# Which of the films that contain arsenic meets the electron affinity target

This search goes through 10 films that contain arsenic, one at a time, until one shows an electron affinity of 3.68 eV within 0.05 eV. Method: PBE0@PBE in GPAW 26.7.0. Before these runs, all structures were relaxed using PBE.

From earlier calculations, band gap for each candidate is as follows.

| candidate | crystal structure | film | band gap (eV) |
|---|---|---|---|
| AlIn2As3(100) | I-4m2 | 4.3 Å | 2.9 |
| AlAs(110) | zinc blende | 8.1 Å | 2.4 |
| Al3Ga2As2P3(100) | Imm2 | 7.9 Å | 2.6 |
| CaCd2As2(11-20) | P-3m1 | 6.7 Å | 1.3 |
| GaInAsP(11-20) | P3m1 | 6.2 Å | 2.3 |
| Al2AsP(010) | Cm | 6.0 Å | 1.7 |
| Ge15As2N18(0001) | – | 8 Å, As at the surface | 2.8 |
| AlGa4As5(100) | I-4 | 18.2 Å | 1.9 |
| B7As2P5(110) | – | 11 Å, As at the surface | 1.8 |
| AlGa2As2P(11-20) | P3m1 | 6.0 Å | 1.7 |

The choice follows earlier results for films that contain arsenic: those with a larger band gap mostly have a smaller electron affinity.

GaInAsP(11-20) is calculated first and gives 3.80 eV. That is too high, so the next candidate should have a larger band gap: AlAs(110), with 2.4 eV, which gives 3.69 eV. Close enough to 3.68 eV, so this crystal is the one looked for.